The question here is at which shear strain between [010] and [001] the band gap of WMoO6 (Amm2) reaches 1.02 eV, within 0.01 eV. We answer it with vdW-DF-C09 calculations in SIESTA. Runs can be done at 0, +1.12, +2.25 and +3.38 %, but not at any setting in between or beyond.

Our starting point is +2.25 %, which gives 0.90 eV. Since the result is too low and the direction is not yet known, we make a second run at +1.12 %. The result is 1.00 eV. Still short of the target in the same direction, we continue to 0 %, which gives 1.06 eV. Between 0 % and +1.12 %, two neighbouring settings, the result crosses the target of 1.02 eV, yet neither result is close enough to count. The best we can offer is +1.12 %, which gives 1.00 eV. Linear interpolation places the target near +0.7 %.